**Selection from films that contain arsenic by ionisation energy**

Calculations with PBE in CP2K are made one candidate at a time to find which of 12 films that contain arsenic has an ionisation energy of 5.64 eV, within 0.03 eV. All structures were relaxed with PBEsol before these calculations. The table lists the band gap of the candidates, as obtained in earlier calculations.

| candidate | crystal structure | film | band gap (eV) |
|---|---|---|---|
| GaIn2SbAs2(11-20) | P3m1 | 6.5 Å | 0.29 |
| SrAs2O6(11-20) | P-31m | 4.9 Å | 3.06 |
| AlGaInAs3(010) | Imm2 | 6.2 Å | 0.21 |
| In3As2N(11-20) | P3m1 | 8.1 Å | 0.55 |
| SrCd2As2(10-11) | P-3m1 | 3.4 Å | 0.79 |
| Ga2AsN(11-20) | R3m | 3.6 Å | 2.08 |
| Al3Ga2Sb2As3(11-20) | R3m | 8.3 Å | 0.84 |
| Al3Ga2As3P2(11-20) | R3m | 7.9 Å | 1.15 |
| Ga3As2P(100) | Imm2 | 5.9 Å | 0.25 |
| AlGa2As3(010) | Imm2 | 6.0 Å | 0.24 |
| Ga2AsP(11-20) | P3m1 | 5.9 Å | 0.91 |
| GaAlAs2(11-20) | P3m1 | 4.0 Å | 1.90 |

Among films that contain arsenic, those with a larger band gap have mostly had a higher ionisation energy in earlier results, and the search uses this as a guide. The first candidate is Al3Ga2Sb2As3(11-20), with a calculated ionisation energy of 4.94 eV. Too low. Moving to a larger band gap, the next candidate is GaAlAs2(11-20) (1.90 eV), with a result of 5.66 eV. This lies inside the tolerance, which identifies this crystal as the one sought.